The target is a volume per atom of 11.423 Å³ for MgHf2ZnO6 (R3). A deviation of up to 0.010 Å³ is acceptable. We change the biaxial strain in the (11-20) plane and calculate with r2SCAN in VASP. Only the following settings can be chosen for a run: -0.5, 0, +0.5 and +1 %.

We begin at −0.5 %. The first run gives 11.287 Å³. The current value is too low. Here the physics helps, since stretching a crystal usually gives it more volume. The next setting is therefore 0 %. It gives 11.355 Å³. A straight line through the two latest points crosses the target at roughly +0.50 %. So we go to +0.5 %, the nearest setting. This gives 11.424 Å³. That is what we wanted. The target of 11.423 Å³ is reached within the tolerance, and the search ends after three runs.